### Which biaxial strain in the (100) plane gives W4Se5S3 (Cm) the desired effective hole mass

We seek the biaxial strain in the (100) plane that brings the effective hole mass of W4Se5S3 (Cm) to 0.788 mₑ. The tolerance is 0.007 mₑ. Calculations use PBE+D3(BJ) in VASP. Calculations are available only at -1.5, -0.75, 0, +0.75 and +1.5 %.

The first run, at 0 %, gives 0.752 mₑ. The result is too low. To find the direction, we run at -0.75 % and obtain 0.784 mₑ. The tolerance is met, and the search ends here.